Which of the crystals that contain phosphorus has the wanted band gap

The task is to pick from 13 crystals that contain phosphorus one whose band gap is 0.325 eV, to within 0.070 eV. I run PBE+D3(BJ) calculations in CP2K for one candidate after another. The geometries come from a prior relaxation with PBE.

Below is the mean atomic mass of every candidate, known before the search.

| candidate | mean atomic mass (u) |
|---|---|
| Li3PO4 (Pmn2_1) | 14.47 |
| Al3SbAsP (Imm2) | 51.43 |
| Al5P4N (Imm2) | 27.28 |
| AlIn4P5 (I-4) | 64.11 |
| Al5P3N2 (R3m) | 25.58 |
| GaIn4P5 (R3m) | 68.39 |
| In4Sb2AsP (P-42m) | 101.09 |
| In8Sb4AsP3 (P3m1) | 98.34 |
| Al2Ga3P5 (R3m) | 41.80 |
| In2AsP (R3m) | 83.88 |
| AlB2Sb3P6 (P31m) | 49.98 |
| Ga2In3AsP4 (R3m) | 68.27 |
| Al3Ga2As2P3 (R3m) | 46.32 |

Among crystals that contain phosphorus, a higher mean atomic mass has mostly gone with a smaller band gap in earlier results, and this guides my choice. The first candidate is AlIn4P5. Its band gap is 0.892 eV. Too high. I move to a higher mean atomic mass and choose GaIn4P5 (68.39 u), which gives 0.348 eV. This is the crystal I was looking for, found after two runs.